## Biaxial strain in its plane as a control on the minimum direct gap of WMoSe4 (single layer)

The aim here is to find the biaxial strain in its plane at which WMoSe4 (single layer) attains a minimum direct gap of 1.311 eV, to within 0.010 eV. The minimum direct gap is computed with PBE in FLEUR MaX-R8.1. Structural relaxation had been carried out beforehand with PBEsol, and these structures were used without change. No settings other than 0, +1, +2 and +3 % were considered in the runs.

A first calculation at 0 % gives a value of 1.558 eV.

Starting from an end setting, the search obtained a value above the target, so only settings on the opposite side remain under consideration. Of these, +1 % is taken next and gives 1.492 eV.

The last two runs, joined by a straight line, point to roughly +3.7 %. At +3 %, the closest setting available, the value is 1.315 eV.

With 1.315 eV at +3 %, the target is met, and the search is complete after three runs.